MgO (rock salt): the strain along [110] under uniaxial stress required for a prescribed mean nearest-neighbour distance

The aim was to find the strain along [110] under uniaxial stress that brings the mean nearest-neighbour distance of MgO (rock salt) to 2.0804 Å, within a tolerance of 0.0010 Å, on the basis of PET-MAD-S 1.6 calculations carried out in UPET. Runs can be carried out only at 0, +1.2, +2.4 and +3.6 %, with no intermediate settings.

The search starts at 0 % with a result of 2.1013 Å. With the first run placed at one end of the range of settings and its result too high, all remaining candidates lie on a single side. Among them, +1.2 % comes next, and it gives 2.0942 Å.

The linear estimate based on the last two runs is about +3.5 %, and the closest setting that can be used, +3.6 %, gives 2.0799 Å. Since this is within the tolerance, the search is complete after three runs.